# Screening crystals of space group P4/nmm for a target minimum direct gap

The search covers 8 crystals of space group P4/nmm for a minimum direct gap of 1.458 eV ± 0.020 eV. Each candidate is calculated separately with PBEsol in GPAW 26.7.0. Crystal structures were relaxed beforehand with rev-vdW-DF2.

The candidates, with their known mean atomic mass:

```
candidate,mean atomic mass (u)
Pb2SeS,131
GePbO2,78
MgSnO2,44
ZnGeO2,43
PbO,112
MgGeO2,32
MgSn2O3,52
MgPbO2,66
```

Earlier results for crystals of space group P4/nmm mostly pair a higher mean atomic mass with a smaller minimum direct gap. The next candidate is chosen on that basis.

The first candidate is MgGeO2, with a minimum direct gap of 2.159 eV.

The result is above target. Next is MgPbO2, with a higher mean atomic mass of 66 u, giving 1.755 eV.

The value is too high. GePbO2, whose mean atomic mass is higher at 78 u, gives 1.468 eV.

That meets the target within the tolerance. This crystal is the one sought, and the search ends here.